At what biaxial strain in the (010) plane does HfTiN (Cmmm) reach a volume per atom of 13.522 Å³, to within 0.030 Å³? Calculations with PBE in VASP 6.6.1 can settle this. The choice is limited to -3, -2, -1 and 0 %, so any answer has to be one of those.

I started at 0 %, which gives 13.941 Å³.

At this point the result is too high. The physics helps here: stretching a crystal usually gives it more volume. So -2 % is the sensible next step, and it returns 13.541 Å³.

That meets the target within the tolerance, and the search ends here.